**Finding the biaxial strain in the (110) plane that gives SrTe (rock salt) a target longitudinal speed of sound**

Runs with PBEsol in Quantum ESPRESSO 7.5 are to find the biaxial strain in the (110) plane at which the longitudinal speed of sound of SrTe (rock salt) is 3.48 km/s, within 0.01 km/s. Settings other than -1.2, 0, +1.2 and +2.4 % cannot be run.

The first setting, -1.2 %, gives 3.68 km/s.
Value too high at the extreme setting of the first run. That leaves settings on one side only. Next: +1.2 %, giving 3.55 km/s.
A straight line through the last two runs reaches the target near +2.5 %. The nearest available setting is +2.4 %, which gives 3.48 km/s.
That meets the target of 3.48 km/s within tolerance after three runs. Search complete.